This report covers a search for the biaxial strain in the (001) plane that gives ZrHfO4 (P-4m2) a density of 7.971 g/cm³ within 0.030 g/cm³, based on PET-MAD-S 1.6 calculations in UPET. The search is confined to -2, -1, 0, +1 and +2 %, since runs are possible at these settings only.

The first run, at 0 %, gives 8.241 g/cm³. The result so far is too high, and stretching a crystal usually lowers its density. On that basis the search continues with +1 %, which returns 8.109 g/cm³. A straight line through the two latest points meets the target near +2.0 %, so +2 % is chosen. Result: 7.978 g/cm³. The search ends here, since the result is close enough to the target. Total: three runs.

The table below lists all runs described above, in the order in which they were made.

| strain (%) | density (g/cm³) |
|---|---|
| 0 | 8.241 |
| 1 | 8.109 |
| 2 | 7.978 |